## Finding the biaxial strain in the (010) plane at which NbW2MoS8 (Pmm2) reaches a target volume per atom

At what biaxial strain in the (010) plane does NbW2MoS8 (Pmm2) reach a volume per atom of 18.2 Å³, within 0.1 Å³? Calculations with PBE+D3(BJ) in VASP can answer that, as follows. Runs can be set up at 0, +1, +2 and +3 %, but not at any setting other than these.

I started at +1 %, which gives 17.9 Å³. So far the result is too low, and because stretching a crystal usually gives it more volume, the search moves to +3 %. That run gives 18.5 Å³. A linear estimate based on the last two runs suggests +2.0 %. The closest setting is +2 %, and the calculation there gives 18.2 Å³. That falls within the tolerance around the target, which ends the search.